In search of the right pressure: the change in volume per atom of KLiBi2O6 (R32)

Calculations with PET-OMAD-S, performed in UPET 0.3.1, are used to locate the pressure at which KLiBi2O6 (R32) has a change in volume per atom of -5.43 %, within 0.30 %. Within this study, a crystal can be computed at 3, 6, 9 and 12 GPa only.

At 9 GPa, the starting point, the calculation returns -7.68 %. The result is too low. To learn which way the value moves, a second calculation is made at 12 GPa, which returns -9.62 %.

A linear estimate from the two most recent results points to roughly 5.5 GPa. The closest setting that can be used is 6 GPa, and it yields -5.48 %. The result falls within the tolerance, which concludes the search.